Task: find the biaxial strain in the (001) plane at which the volume per atom of In2BiF (P4/nmm) reaches 24.842 Å³, within 0.050 Å³. Calculations use PBE+D3(BJ) in VASP. Runs are possible at -2.4, -1.6, -0.8 and 0 % only.

First run, at 0 %: 25.485 Å³. The value so far is too high. Since stretching a crystal usually gives it more volume, the next setting is -0.8 %. It gives 25.186 Å³. A linear estimate puts the target near -1.72 %. The run at -1.6 %, the nearest available, gives 24.849 Å³. That meets the target of 24.842 Å³ within the tolerance. No further runs are needed.